The task is to find, among 11 crystals that contain oxygen, a crystal with a mean nearest-neighbour distance of 1.68 Å, give or take 0.01 Å. Calculations with r2SCAN, carried out in GPAW 26.7.0, are made for one candidate after another. Below, the candidates are listed together with their mean atomic mass, which is already known.

| candidate | mean atomic mass (u) |
|---|---|
| GeO2 (fluorite) | 34.88 |
| RbNaO2 (Pmmn) | 35.11 |
| LaLuO3 (P3m1) | 72.38 |
| Ba2ZrO4 (I4/mmm) | 61.41 |
| Si3GeN4O2 (P1) | 24.49 |
| ZrTiGe2O6 (P4mm) | 38.03 |
| KLaHfTiO6 (F-43m) | 50.04 |
| HfWO4 (P2_1) | 71.05 |
| ScAlGa2O6 (R3) | 30.74 |
| SnO2 (P6_422) | 50.24 |
| HfNbO4 (P-42_1m) | 55.90 |

Earlier results for crystals that contain oxygen show that those with a higher mean atomic mass mostly have a larger mean nearest-neighbour distance as well. This trend guides the choice of which candidate to try next.

For the first candidate, ScAlGa2O6, the mean nearest-neighbour distance is found to be 1.94 Å.

Since the value lies above the target, we turn to a crystal with a lower mean atomic mass, namely Si3GeN4O2 with 24.49 u, and obtain 1.68 Å.

This crystal is therefore the one the search was looking for.